For BeS (zinc blende), the shear strain ε_xy giving a band gap of 2.64 eV within 0.01 eV is located with LDA calculations in the unnamed plane-wave code. Runs are restricted to 0, +0.29, +0.57, +0.86, +1.43, +1.71 and +2 %, and no other settings can be used.

The calculation at +0.86 % yields 2.74 eV. Too high. A second run at +0.29 % is needed to establish the direction and gives 2.80 eV.

The linear estimate based on the last two runs is +1.81 %. Taking the nearest available setting, +1.71 %, yields 2.64 eV. This result lies within the tolerance of the target value, so no further runs were made.